The aim is to find the strain along the line at right angles to a shortest lattice vector under uniaxial stress at which the minimum direct gap of InS (single layer) reaches 2.27 eV, within 0.01 eV. This is determined by calculations with r2SCAN+D4 in VASP 6.6.1. The geometries were taken from an earlier relaxation with PBE. Of all conceivable settings, runs are possible only at -1.6, -0.8, 0, +0.8 and +1.6 %.

An initial calculation at +1.6 % resulted in 2.11 eV.

The first run was made at the extreme end of the available settings, and its result was too low. Only settings on one side therefore remain, and 0 % was taken next. It gave 2.22 eV.

A linear estimate from the last two results places the target near -0.73 %. The closest available setting is -0.8 %, which gave 2.27 eV.

The target of 2.27 eV is thereby met within the tolerance, and the search was stopped.

For reference, the runs described above are tabulated below in order of execution.

```
strain (%)  minimum direct gap (eV)
1.6                            2.11
0                              2.22
-0.8                           2.27
```